**Screening crystals of three elements by Young's modulus**

Our target is a Young's modulus of 212.6 GPa, within 7.0 GPa, among 8 crystals of three elements. The Young's modulus is calculated one crystal at a time with PBEsol in the unnamed plane-wave code.

From earlier calculations we already know the volume per atom of each candidate:

| candidate | volume per atom (Å³) |
|---|---|
| Fe2NiPd5 (I4/mmm) | 13.52 |
| HfTiSe4 (P2_1) | 21.18 |
| LaAlGa (P-6m2) | 23.78 |
| K4Se3S3 (P1) | 28.15 |
| AgSbSe (Pnma) | 28.47 |
| NbAl3Ni2 (P4/mmm) | 13.23 |
| TaNbMo2 (Cmmm) | 16.32 |
| Ti2TaAl5 (P4/mmm) | 15.75 |

The choice is guided by earlier results for crystals of three elements, in which those with a larger volume per atom mostly have a lower Young's modulus.

First up is HfTiSe4, with a Young's modulus of 75.8 GPa. Below the target, so we choose NbAl3Ni2, whose volume per atom of 13.23 Å³ is smaller, and obtain 216.7 GPa. This crystal meets the target, and we stop after two runs.